We want to find, among 10 crystals of space group P-6m2, one with a formation energy of -1.077 eV/atom, give or take 0.070 eV/atom. Candidates are calculated one after another with r2SCAN in the unnamed plane-wave code. We already have the mean atomic mass for all the candidates. It is given in the table below.

| candidate | mean atomic mass (u) |
|---|---|
| TiNbCo6 | 61.80 |
| Nb4WC2N3 | 62.15 |
| PdIrRu2Si2 | 92.83 |
| In2CdSiO6 | 46.61 |
| TiTaAg2 | 111.14 |
| Sc5GaN6 | 31.55 |
| ZrNi6Si4 | 50.52 |
| Nb5MoN6 | 53.71 |
| ScZn2Te3H | 79.93 |
| AlGaIn2O6 | 42.23 |

Among crystals of space group P-6m2, a higher mean atomic mass has mostly gone with a higher formation energy in earlier results. We use this to choose the next candidate. We start with Nb4WC2N3, which gives -0.914 eV/atom. Since the value is too high, a crystal with a lower mean atomic mass comes next. That is Nb5MoN6, at 53.71 u, and it yields -1.123 eV/atom. The result meets the target of -1.077 eV/atom, so this is the crystal we wanted.